This search aims to find which of 10 crystals that contain selenium reaches a Young's modulus of 33 GPa, to within 3 GPa. The calculations use MACE-MPA-0+D3(BJ) in MACE, one crystal after another. For every candidate, the formation energy is known from previous calculations, as the following table shows.

```
candidate    structure  formation energy (eV/atom)
ZnBe3Se3S          R3m                      -0.805
Mg3ZnSe4          P3m1                      -1.102
CdHgSeS           P3m1                      -0.415
MgZn2CdSe4          Pm                      -0.786
In8Te2Se5S          Pm                      -0.448
Sn5SeS9           P3m1                      -0.535
Hf2Sn2Se7S          Cm                      -0.920
Ga2SeS            P3m1                      -0.658
La2SeO6           C2/c                      -2.641
Y4Cu4Se3SO4       I4mm                      -2.073
```

The choice is guided by a trend seen in earlier results for crystals that contain selenium: those with a higher formation energy mostly have a lower Young's modulus. For MgZn2CdSe4, the first crystal tried, the result is 49 GPa. The value lies above the target. A higher formation energy is needed, and In8Te2Se5S, with -0.448 eV/atom, gives 34 GPa. With that, the target of 33 GPa is met within the tolerance, and the search has found its crystal after two runs.